### Finding the biaxial strain in the (001) plane that gives AlCo (CsCl type) a chosen in-plane stress

The question is which biaxial strain in the (001) plane brings the in-plane stress of AlCo (CsCl type) to 6.3 GPa, within 0.6 GPa. Calculations with r2SCAN in the unnamed plane-wave code answer it. The available settings are -1.6, -0.8, +0.8 and +1.6 %. No others can be run.

Run one is at -1.6 %. It gives -5.9 GPa.

So far the result is too low. Since more stretching needs more tensile stress, the next setting is +0.8 %. It gave 3.0 GPa.

Fitting a straight line to the last two points puts the target at about +1.69 %. The run at +1.6 %, the nearest option, gives 5.9 GPa.

This meets the target of 6.3 GPa within the tolerance. The search stops after three runs.